The aim is to find, among 13 crystals that contain barium, a crystal whose minimum direct gap is 3.41 eV to within 0.10 eV. Candidates are calculated one after another using PBEsol in VASP. Earlier calculations provide the formation energy for every candidate, as given in the following table.

```
candidate      structure  formation energy (eV/atom)
BaTeSe                Cc                      -1.246
BaHfSO2           P4/mmm                      -2.801
Ba4As2O           I4/mmm                      -1.501
BaCaZrHfO6         F-43m                      -3.375
BaMg2AsP            P3m1                      -0.953
Ba2TaGaO6          Fm-3m                      -2.875
BaCaHf2O6           Imm2                      -3.460
Ba3VGa3Si2O14       P321                      -2.630
BaZrSi2O7           Imma                      -2.806
BaSrZr2O6          Fm-3m                      -3.376
Ba2In2HgO6          R-3m                      -1.441
BaSrZr2O6           Pmm2                      -3.380
BaCaSn2O6          Fm-3m                      -2.258
```

Among crystals that contain barium, a higher formation energy has in earlier results mostly gone together with a smaller minimum direct gap. The search makes use of this tendency.

Calculation begins with BaCaSn2O6, which gives 1.14 eV.

The value lies below the target. Moving to a lower formation energy, the next choice is BaSrZr2O6 (Pmm2) (formation energy: -3.380 eV/atom), with the result 3.46 eV.

This candidate satisfies the target within the tolerance, which completes the search after two runs.